We search 13 crystals of space group Cc for a minimum direct gap of 2.27 eV within 0.20 eV, calculating each candidate separately with r2SCAN in VASP 6.6.1. Earlier calculations supply these values of the mean nearest-neighbour distance for the candidates:

| candidate | mean nearest-neighbour distance (Å) |
|---|---|
| ZnInSiN3 | 1.85 |
| TiRuO3 | 1.96 |
| InCuSeS | 2.38 |
| Si5GeN8 | 1.73 |
| SnSeS | 2.46 |
| Ga2Se3 | 2.39 |
| AlB2N3 | 1.51 |
| PNO | 1.57 |
| TiSiN2O | 1.71 |
| Al3GaSb4 | 2.67 |
| Na4SnO3 | 2.17 |
| AgHgAsS3 | 2.34 |
| Si2Ge3Sn | 2.43 |

In earlier results, crystals of space group Cc whose mean nearest-neighbour distance is larger mostly show a minimum direct gap that is smaller. The choice of candidates relies on this. For Al3GaSb4, the first candidate, the calculation yields 1.11 eV. Too low, so we choose Si2Ge3Sn, whose mean nearest-neighbour distance is smaller at 2.43 Å. Its result is 0.79 eV. The result for Si2Ge3Sn moves away from the target, against the rule of thumb, so the mean nearest-neighbour distance is not all that counts. To raise the value, the next candidate is Na4SnO3, with a smaller mean nearest-neighbour distance of 2.17 Å. It gives 2.29 eV. This crystal meets the target, and the search ends.